### TiSiC2 (P3m1): tuning the band gap through the biaxial strain in the (0001) plane

The task is to find the biaxial strain in the (0001) plane that brings the band gap of TiSiC2 (P3m1) to 1.10 eV, within 0.01 eV. Each run is a calculation with PBEsol in Quantum ESPRESSO 7.5. Calculations are available only at the following settings: -1, 0, +1 and +2 %.

We begin at +2 %. The result is 1.16 eV. The value from the first run is too high. That run used the outermost setting, so nothing lies further in that direction. We therefore turn to +1 %, and obtain 1.14 eV. A straight line through the last two runs reaches the target at about -1.0 %. The nearest available setting is -1 %. It gives 1.03 eV. The last two runs define a straight line. It meets the target at roughly +0.3 %. The closest setting available is 0 %, with a result of 1.10 eV. This lies within the tolerance of the target, so the search ends.